# Matching a required band gap within a set of crystals that contain zirconium

The question is which of 13 crystals that contain zirconium has a band gap of 3.63 eV, within 0.20 eV. The band gap is calculated for one candidate at a time with PBE in ABINIT. The structures used were not relaxed with the present method but had been relaxed earlier with LDA.

The following table lists the mean atomic mass of the candidates, which is known beforehand.

| candidate | structure | mean atomic mass (u) |
|---|---|---|
| ZrTiTa2Si4 | Pmm2 | 76.67 |
| ZrO2 | fluorite | 41.07 |
| ZrTiW2Si4 | Pmm2 | 77.39 |
| ZrHfO4 | Pc | 55.62 |
| Sr2ZrRuO6 | P4/mbm | 46.35 |
| ZrHfSi2O8 | I-4m2 | 37.82 |
| ZrO2 | P4_2/nmc | 41.07 |
| ZrO2 | P2_1/c | 41.07 |
| Zr5SiN8 | I-4 | 42.59 |
| ZrWSiN | R3m | 79.29 |
| ZrHfC2 | P4/mmm | 73.43 |
| ZrSi7C8 | P3m1 | 23.99 |
| ZrTaSi4 | Pmma | 64.09 |

Previous results on crystals that contain zirconium were used as a guide. For these, a higher mean atomic mass has mostly been accompanied by a smaller band gap.

Starting with ZrWSiN, a value of 0.00 eV is found. To bring the result up, Sr2ZrRuO6 was tried, having a lower mean atomic mass of 46.35 u. It gives 0.00 eV. The value is too low. A candidate with a lower mean atomic mass, ZrHfSi2O8 at 37.82 u, was calculated next and yields 4.97 eV. To bring the result down, Zr5SiN8 was tried, having a higher mean atomic mass of 42.59 u. It gives 1.57 eV. As the result is below the target, ZrO2 (fluorite) was chosen next for its lower mean atomic mass (41.07 u). This gives 3.44 eV. The result lies within tolerance, so this is the crystal being searched for.